### Search for the strain along [110] under uniaxial stress that gives SrZrO3 (I4/mcm) a target volume per atom

At which strain along [110] under uniaxial stress does SrZrO3 (I4/mcm) have a volume per atom of 13.80 Å³? A deviation of up to 0.02 Å³ is accepted. The search uses rigid-ion Morse calculations run in LAMMPS. No runs can be made at settings other than -3, -2, -1 and 0 %.

The first run is made at 0 %. It gives 14.12 Å³.

Status: the value is too high. Known relation: stretching a crystal usually gives it more volume. Next setting: -1 %. Result: 14.01 Å³.

A linear estimate from the last two runs gives about -2.9 %. The closest setting available is -3 %. The run there gives 13.81 Å³.

This value is within the tolerance around the target of 13.80 Å³. The search is complete after three runs.